Locating a chosen formation energy among crystals of space group C2/m

Which of 9 crystals of space group C2/m reaches a formation energy of −0.924 eV/atom, within 0.050 eV/atom? We answer by computing candidates in turn with PBE in VASP. The mean atomic mass is already known for every candidate, as listed below.

\begin{tabular}{lr}
\hline
candidate & mean atomic mass (u) \\
\hline
Rh2Ru3 & 101.8 \\
Sc4GaN5 & 32.0 \\
Dy2FeSi2 & 87.4 \\
Mn2Al6Cu3Re & 54.1 \\
Zr2HfVS8 & 55.7 \\
Ti2NbN3 & 38.4 \\
Ni3Bi2S2 & 94.0 \\
Ti6AlN7 & 29.4 \\
Sr3Co2Au6Sn3 & 137.0 \\
\hline
\end{tabular}

The choice of candidates follows a trend in earlier results for crystals of space group C2/m. There, a higher mean atomic mass mostly comes with a higher formation energy. We compute Ti2NbN3 first and obtain −1.499 eV/atom. This falls short of the target. The next candidate has a higher mean atomic mass. We choose Dy2FeSi2, with 87.4 u, which yields −0.705 eV/atom. This exceeds the target. The next candidate has a lower mean atomic mass. We choose Zr2HfVS8, with 55.7 u, which yields −1.328 eV/atom. The search ends without a match. The results so far and the search rule place the wanted crystal at a mean atomic mass between 55.7 u and 87.4 u. No untried candidate has a mean atomic mass in that range. The closest result was that of Dy2FeSi2, at −0.705 eV/atom.